The question is which of 9 crystals that contain caesium has a volume per atom of 35.290 Å³, within 0.700 Å³. I calculate the volume per atom for one candidate at a time with TPSS in VASP. I use the known mean atomic mass of each candidate, given in this table:

| candidate | mean atomic mass (u) |
|---|---|
| Cs3SbAsI9 (P3m1) | 124.11 |
| Cs2PdI2Br4 (I4/mmm) | 105.07 |
| Cs2PtC2 (P-3m1) | 96.98 |
| CsSnI3 (cubic perovskite) | 126.46 |
| Cs2GeCl6 (Fm-3m) | 61.24 |
| Cs3SbAsCl9 (P3m1) | 65.32 |
| Cs3SbAsBr9 (P3m1) | 93.90 |
| CsSrI3 (cubic perovskite) | 120.25 |
| CsI (CsCl type) | 129.91 |

Among crystals that contain caesium, a higher mean atomic mass has mostly gone with a larger volume per atom in earlier results. I let this guide my choice. For the first candidate, CsSnI3, the result is 49.985 Å³. Since the result exceeds the target, I choose Cs3SbAsBr9, with a lower mean atomic mass of 93.90 u. It yields 40.041 Å³. The last value is too high. I continue with Cs3SbAsCl9, whose mean atomic mass of 65.32 u is lower, and get 35.140 Å³. The result is close enough to 35.290 Å³, so this crystal is my answer.